Search for the number of layers that gives BN (Fmm2) a target band gap

At which number of layers does BN (Fmm2) have a band gap of 3.781 eV? A deviation of up to 0.030 eV is accepted. The search uses rev-vdW-DF2 calculations run in VASP. Only the settings 1, 2, 3 and 4 layers are available for runs.

A first run at 1 layer gives 4.284 eV. The first run used a setting at one end of the range. Its result was too high. Only settings on one side now remain. The next run uses 2 layers. It gives 4.085 eV.

Moving on in the same direction, the next run is at 4 layers. The result is 3.647 eV. The target lies between the results at 2 layers and 4 layers. The next run is at 3 layers, between the two. It gives 3.793 eV. The condition is fulfilled. No further runs are needed.